We look for the biaxial strain in the (10-10) plane that brings the Fermi velocity of TaVCN (P3m1) to 2.71 ×10⁵ m/s, to within 0.01 ×10⁵ m/s, with PBEsol calculations run in VASP. Runs can be done only at 0, +1.5, +3 and +4.5 %.

The run at 0 % comes first and returns 2.90 ×10⁵ m/s. The first run used an end setting of the range and its result was too high, so only settings on one side remain. The next is +3 %, which gives 2.71 ×10⁵ m/s. The result is close enough to 2.71 ×10⁵ m/s, and the search ends here.